The task is to find the strain along [001] under uniaxial stress at which the transverse strain of AlN (rock salt) reaches 0.21 %, within 0.04 %. We answer this with HSE06 calculations in VASP. You can pick from -1.5, -0.75, +0.75 and +1.5 %, and no other settings are possible for the runs.

Our starting point is +1.5 %, with a result of -0.40 %.

A value that is too low has to be corrected, and because a crystal that is stretched in one direction usually shrinks across it, the correction means going to -0.75 %. That run gives 0.21 %.

That is close enough to 0.21 %, and the search ends after two runs.